At which biaxial strain in the (001) plane does the volume per atom of K2Na3Ag3Se4 (Cm) reach 29.3 Å³, within 0.1 Å³? PBE calculations in VASP answer this. Calculations are available only at -2, -1, 0, +1 and +2 %.

The search begins at 0 % with a result of 29.0 Å³. The current result is too low, and stretching a crystal usually gives it more volume. The search therefore moves to +1 %. This gives 29.3 Å³. This satisfies the tolerance. No more settings are tried.